Out of 17 crystals that contain aluminium, we look for a crystal whose shear modulus comes to 101.5 GPa, allowing 3.0 GPa. Its shear modulus is computed candidate by candidate with PW91 in SIESTA.

Each candidate's formation energy is available from earlier calculations, and the table that follows sets these values side by side.

```
candidate   structure  formation energy (eV/atom)
LiZnAlF6         P312                     -3.1368
Al2NiRu        P4/mmm                     -0.7100
ScAlO3            R3c                     -3.3343
AlIn2SbAs2      I-4m2                     -0.2599
YAlIn2N4         Cmmm                     -0.7137
AlIn2SbP2       I-4m2                     -0.2633
AlGaAg2Te4        I-4                     -0.2954
AlIn3BiAs3       Amm2                     -0.1820
Al3As2N         I-4m2                     -0.5869
Al2CuAg          Imm2                     -0.0680
Al3P2N          I-4m2                     -0.7472
AlInO3           R-3c                     -2.2687
Al2NiRh        P4/mmm                     -0.8613
AlInBi2          Amm2                      0.0909
LuZnAlPd        F-43m                     -0.6503
Al4As3P            Cm                     -0.5878
AlInO3            R3m                     -2.2889
```

For crystals that contain aluminium, earlier results suggest that the formation energy and the shear modulus tend to move in opposite directions: a higher formation energy mostly comes with a lower shear modulus. This guides the choice of candidates.

We start with Al2CuAg, for which the calculation gives 37.4 GPa.

Since the value lies below the target, we turn to a crystal with a lower formation energy, namely AlInO3 (R-3c) with -2.2687 eV/atom, and obtain 94.9 GPa.

From the last two points, a straight line reaches the target at a formation energy of about -2.5213 eV/atom. We therefore calculate AlInO3 (R3m), whose formation energy of -2.2889 eV/atom is closest, and obtain 85.9 GPa.

The result for AlInO3 (R3m) moved away from the target, against the rule of thumb, so the formation energy is clearly not all that counts. The search continues nonetheless. Since the value lies below the target, we turn to a crystal with a lower formation energy, namely LiZnAlF6 with -3.1368 eV/atom, and obtain 41.2 GPa.

Contrary to the rule of thumb, LiZnAlF6 takes us further from the target. The formation energy evidently does not decide everything, and we carry on. Because the last value is too low, the next candidate should have a lower formation energy. ScAlO3, at -3.3343 eV/atom, is chosen and yields 101.4 GPa.

This is within the tolerance around the target of 101.5 GPa, so the crystal sought has been found.